# Se (P3_221): share of Se replaced by P required for a given distance to the site's neighbours

Calculations with PBE+D3(BJ) in GPAW 26.7.0 are used to find the share of Se replaced by P at which the distance to the site's neighbours of Se (P3_221) equals 2.4430 Å to within 0.0070 Å. The available settings are limited to 0, 3.7, 5.56 and 11.11 %, and no runs are possible in between.

A first run at 5.56 % gives a value of 2.3223 Å.
The result lies below the target. A second run at 0 % is made to find the direction and yields 2.4451 Å.
This agrees with the target within tolerance, which ends the search.
Interpolation gives approximately 0.10 % for an exact value of 2.4430 Å.